At which biaxial strain in the (010) plane does the volume per atom of Hf2TiNb2N5 (Immm) reach 11.27 Å³, within 0.02 Å³? I answered this with MACE-MPA-0 calculations in MACE. I have 0, +0.75, +1.5 and +2.25 % to choose from when setting up runs, and nothing in between.

First run: +2.25 %, result 11.39 Å³. The result so far is too high. Since stretching a crystal usually gives it more volume, I moved to +0.75 %, which gives 11.15 Å³. A straight line through the last two runs reaches the target at about +1.50 %. The nearest setting available is +1.5 %, which gives 11.27 Å³. That is close enough to 11.27 Å³, so I ended the search here.